# Setting the share of Re replaced by V to obtain a target density for AlRe3 (Fm-3m)

In this exercise we ask at which share of Re replaced by V the density of AlRe3 (Fm-3m) reaches 7.1 g/cm³, within 0.8 g/cm³. We answer the question with PET-OMAD-S calculations in UPET. Keep in mind that runs are available only at 0, 33.3, 66.7 and 100 %, so the answer has to be one of these values.

A first run at 66.7 % gives a value of 9.6 g/cm³. This is too high, and from a single run we cannot tell which way to go, so we make a second run at 33.3 %. It gives 13.4 g/cm³. The linear estimate based on the last two runs is about 89 %. Since 100 % is the nearest setting we have, we run there and find 5.6 g/cm³. The search ends without a match. The neighbouring settings 66.7 % and 100 % give results on either side of the target of 7.1 g/cm³, but neither falls within the tolerance. The closer of the two is 100 %, with 5.6 g/cm³, and a straight line between the two results would reach the target at about 88 %.